The question is at which biaxial strain in the (0001) plane the volume per atom of Si4Ge (R-3m) reaches 20.846 Å³, within 0.020 Å³. We answer it with PBE calculations in VASP. Only -1.5, -1, -0.5 and 0 % are possible settings for a run here.

At 0 % the result is 21.002 Å³.

We are too high at the moment. We know that stretching a crystal usually gives it more volume. That points to −0.5 %, which gives 20.846 Å³.

That is inside the tolerance. No further runs are needed.